At what biaxial strain in the (001) plane does the volume per atom of SiSn (C2/c) reach 27.75 Å³, within 0.03 Å³? Calculations with PBE in Quantum ESPRESSO answer this question. The settings open to calculation are -1, -0.5, 0, +0.5 and +1 %.

The search starts at 0 %, where the value is 27.45 Å³. At this stage the value is too low. Because stretching a crystal usually gives it more volume, the search moves to +1 %. The result is 27.76 Å³. The tolerance is satisfied. The search therefore ends.